Finding the biaxial strain in the (010) plane that gives In8AsP7 (Cm) its target mean nearest-neighbour distance

The question for In8AsP7 (Cm) is at which biaxial strain in the (010) plane its mean nearest-neighbour distance reaches 2.552 Å, within 0.003 Å. We are answering it with PET-MAD-S 1.6 calculations in UPET. Runs are only possible at -3, -2, -1 and 0 %.

The first run, at -3 %, gives 2.519 Å.

So far the result is too low. Since stretching a crystal usually moves its atoms apart, we moved to -1 % next, and that gave 2.547 Å.

The value moved toward the target but fell short, so the next run is further along, at 0 %, giving 2.560 Å.

Between the neighbouring settings -1 % and 0 % lies the target of 2.552 Å, and neither result lands within the tolerance. The nearest is -1 % at 2.547 Å. For reference, a straight line through both results hits 2.552 Å at about -0.6 %.